The task is to find, among 10 films with (11-20) faces, one whose surface energy equals 0.760 J/m² within 0.090 J/m². Calculations with r2SCAN in the unnamed code are done one candidate at a time. The table below gives the mean nearest-neighbour distance of each candidate, taken from earlier calculations.

```json
[
  {"candidate": "NaNbO3(11-20)", "crystal structure": "R3c", "film": "11.0 Å", "mean nearest-neighbour distance (Å)": 1.964},
  {"candidate": "LaAlO3(11-20)", "crystal structure": "R-3c", "film": "5.4 Å", "mean nearest-neighbour distance (Å)": 1.941},
  {"candidate": "Al3GaP2N2(11-20)", "crystal structure": "P3m1", "film": "3.5 Å", "mean nearest-neighbour distance (Å)": 1.975},
  {"candidate": "RbPb2AsBr2(11-20)", "crystal structure": "P-6m2", "film": "4.3 Å", "mean nearest-neighbour distance (Å)": 2.964},
  {"candidate": "Al2GaIn2As5(11-20)", "crystal structure": "R3m", "film": "6.2 Å", "mean nearest-neighbour distance (Å)": 2.494},
  {"candidate": "Ti2CoNi2Si4(11-20)", "crystal structure": "P3m1", "film": "5.8 Å", "mean nearest-neighbour distance (Å)": 2.290},
  {"candidate": "BaZnGaPt(11-20)", "crystal structure": "R3m", "film": "8.8 Å", "mean nearest-neighbour distance (Å)": 2.697},
  {"candidate": "SiC(11-20)", "crystal structure": "R-3m", "film": "7.7 Å", "mean nearest-neighbour distance (Å)": 1.687},
  {"candidate": "TaWC(11-20)", "crystal structure": "P3m1", "film": "6.1 Å", "mean nearest-neighbour distance (Å)": 2.089},
  {"candidate": "Mn2ZnO6(11-20)", "crystal structure": "P-31m", "film": "9.6 Å", "mean nearest-neighbour distance (Å)": 1.792}
]
```

We draw on earlier results for films with (11-20) faces. In these, a larger mean nearest-neighbour distance usually comes with a lower surface energy. The search is guided accordingly. The starting candidate is Ti2CoNi2Si4(11-20). The value obtained is 2.157 J/m². The value is too high. A larger mean nearest-neighbour distance is called for, so BaZnGaPt(11-20) comes next (2.697 Å). The result is 0.761 J/m². The search is complete after two runs. This is the crystal sought.